Which of 13 crystals that contain nickel has a density of states near the Fermi level of 0.206 states/eV per atom, within 0.020 states/eV per atom? The density of states near the Fermi level is calculated with PW91 in SIESTA 5.4.2, one candidate at a time. Before these calculations, all structures had been relaxed with PBE. For every candidate the mean atomic mass is available beforehand:

| candidate | structure | mean atomic mass (u) |
|---|---|---|
| MnFeNi2 | Pmmm | 57 |
| Ni4Si3Ge | R3 | 49 |
| Co4NiRh | Cm | 66 |
| LuNi2 | cubic Laves | 97 |
| Mn6NiIrN2 | Fm-3m | 61 |
| CoNiSi4 | P4/mmm | 38 |
| Al5Co4Ni | P4/m | 43 |
| VNiPt | Imm2 | 102 |
| Sc2Ni2Sn | P4/mbm | 65 |
| Ni3Pt | Cu3Au type | 93 |
| TiZnNiCu | P4mm | 59 |
| MnFeNiPd | Pmmm | 69 |
| MnAlNiSn | F-43m | 65 |

Among crystals that contain nickel, a higher mean atomic mass has mostly gone with a higher density of states near the Fermi level in earlier results. The choice of the next candidate relies on this, within crystals that contain nickel only.

Ni4Si3Ge comes first and gives 0.356 states/eV per atom. Above target, so a lower mean atomic mass is needed. CoNiSi4, at 38 u, gives 0.202 states/eV per atom. With this result the crystal meets the target of 0.206 states/eV per atom, after two runs in all.